# Adjusting the lattice parameter a of Si5Ge2C3 (Cm) by share of Si replaced by Ga

At which share of Si replaced by Ga does Si5Ge2C3 (Cm) attain a lattice parameter a of 11.957 Å, within a tolerance of 0.020 Å? Calculations with r2SCAN in GPAW 26.7.0 are used to answer this. The set of admissible settings is restricted to 0, 6.67, 10 and 20 %.

An initial calculation at 0 % yields 11.520 Å. At the extreme setting used first, the computed value is too low. The remaining settings lie on a single side, and 6.67 % is taken next. It gives 11.695 Å. Fitting a straight line to the two most recent runs gives an estimate of about 16.7 %. The nearest setting that can be used is 20 %, where the result is 11.955 Å. The result matches the target within the tolerance, and the workflow stops after three runs.